Among 9 crystals that contain bismuth, I looked for a density of states near the Fermi level of 0.539 states/eV per atom to within 0.020 states/eV per atom, calculating one candidate at a time with PBE+D3(BJ) in CP2K 2026.2.

Here is the mean atomic mass of each candidate, known in advance:

\begin{tabular}{lrr}
\hline
candidate & structure & mean atomic mass (u) \\
\hline
Ba2Bi & I4/mmm & 161 \\
In3Bi & Fm-3m & 138 \\
InBi & P4/nmm & 162 \\
Sr2ZnBi2 & Ibam & 132 \\
HgBiO2 & P2\_1/m & 110 \\
AlGaBiAs & R3m & 95 \\
Zn2BiBr & R3m & 105 \\
Bi2TeO2 & I4/mmm & 116 \\
AuBiH4 & Cmmm & 68 \\
\hline
\end{tabular}

In earlier results for crystals that contain bismuth, a higher mean atomic mass is mostly paired with a higher density of states near the Fermi level. I used that pattern to decide which candidate to try. The first candidate is Zn2BiBr, and its density of states near the Fermi level comes out as 0.162 states/eV per atom. Since the value is too low, I chose Ba2Bi, with a mean atomic mass of 161 u, which is higher. The result is 0.646 states/eV per atom. The linear estimate from the last two results is a mean atomic mass of about 149 u. In3Bi, with 138 u, is nearest among those left and gives 0.548 states/eV per atom. With this, the search is over: this crystal is the one I was after.